To find which of 11 crystals that contain nitrogen reaches a cohesive energy of 2.67 eV/atom within 0.06 eV/atom, calculations with Hartree-Fock in VASP are made candidate by candidate. Before these calculations, the structures were relaxed with another method, HSE06.

Listed below is the mean atomic mass of every candidate, which is known in advance.

| candidate | structure | mean atomic mass (u) |
|---|---|---|
| AgCSN | R3m | 41.49 |
| MgZnC2N4 | P2/m | 21.22 |
| HgCN2 | R-3m | 60.15 |
| ZnCN2 | R-3m | 26.35 |
| BeGeN2 | I-42d | 27.41 |
| BePbN2 | I-42d | 61.06 |
| AgTeCN | R3m | 65.37 |
| MgGeN2 | R-3m | 31.24 |
| PNO | I2_12_12_1 | 20.33 |
| AsNO | I2_12_12_1 | 34.98 |
| CdCN2 | R-3m | 38.11 |

Earlier results for crystals that contain nitrogen show that those with a higher mean atomic mass mostly have a lower cohesive energy, which guides the choice among these candidates.

Calculated first, CdCN2 gives 2.55 eV/atom. The value falls short, so the choice falls on a lower mean atomic mass: AsNO (34.98 u) yields 1.32 eV/atom. Contrary to the rule of thumb, AsNO moved the result away from the target. The mean atomic mass therefore does not decide everything, and the search continues. Since the result is too low, the next candidate has a lower mean atomic mass. This is PNO, at 20.33 u, and it gives 2.69 eV/atom. The crystal thus meets the target within the tolerance, and the search ended.